## Searching over strain along [001] under uniaxial stress for a target transverse strain in Hf2Ni2Sn (P4/mbm)

For Hf2Ni2Sn (P4/mbm), we look for the strain along [001] under uniaxial stress that gives a transverse strain of −0.18 % (within 0.03 %). Calculations with PBE in VASP will tell us. Our choice is limited to -1, -0.5, +0.5 and +1 %. Any other setting is outside what we can compute.

We begin with a run at −0.5 %. It returns 0.18 %. Physics tells us that a crystal that is stretched in one direction usually shrinks across it. The value is too high, so we step to +1 %. The result is −0.34 %. Fit a straight line to the last two points. The target falls at roughly +0.54 %. So we run at +0.5 %, the nearest setting. We get −0.17 %. This is close enough to the target of −0.18 %. We stop here.